The target was an elastic constant C12 of 30.71 GPa, within 4.00 GPa. The candidates were 8 crystals that contain gallium. I calculated one at a time, with r2SCAN in VASP. Earlier calculations give the formation energy for each candidate:

| candidate | structure | formation energy (eV/atom) |
|---|---|---|
| Ga2Pt | antifluorite | −0.6364 |
| GaTlSb2 | P-4m2 | −0.0485 |
| Sc3GaH12 | R-3m | −0.1120 |
| YGaN2 | P3m1 | −1.0300 |
| GaBP2 | P-4m2 | −0.2719 |
| Ga2BAsP2 | I-4m2 | −0.2444 |
| Al4GaIr5 | P4/mmm | −0.9379 |
| Ga3SbAs2 | I-4m2 | −0.3500 |

The choice follows a trend seen for crystals that contain gallium: where the formation energy is higher, the elastic constant C12 is mostly lower. I started with Al4GaIr5, which gave 205.61 GPa. The value was too high, so the next candidate needed a higher formation energy. GaTlSb2 has −0.0485 eV/atom. Its result was 20.41 GPa. The last two results, on a straight line, call for a formation energy near −0.0980 eV/atom. Among the remaining crystals, Sc3GaH12 is closest with −0.1120 eV/atom. Its result was 18.15 GPa. The result for Sc3GaH12 moved away from the target, against the rule of thumb. So formation energy isn't all that counts. I carried on with the search. A lower formation energy should raise the result. Candidate Ga2BAsP2 (−0.2444 eV/atom) gives 34.14 GPa. That matches 30.71 GPa within the tolerance. This is the one. It took four runs.